The question addressed here is at which pressure the band gap of BaO (rock salt) reaches 3.15 eV, within 0.02 eV, and calculations with VASP at the HSEsol level are used to answer it. Before these calculations, all structures were relaxed using r2SCAN. Calculations are available only at 0, 2, 4 and 8 GPa, so the answer has to be drawn from these settings.

The opening run is made at 0 GPa and returns 3.23 eV. A value that is too high at the very end of the range leaves only the settings on one side to be tried, and the search accordingly moved to 4 GPa, where the result was 3.05 eV. A linear estimate based on the two latest runs gives roughly 1.8 GPa, and the calculation at the closest available setting, 2 GPa, returns 3.14 eV. This lies within the tolerance, and the search ended there.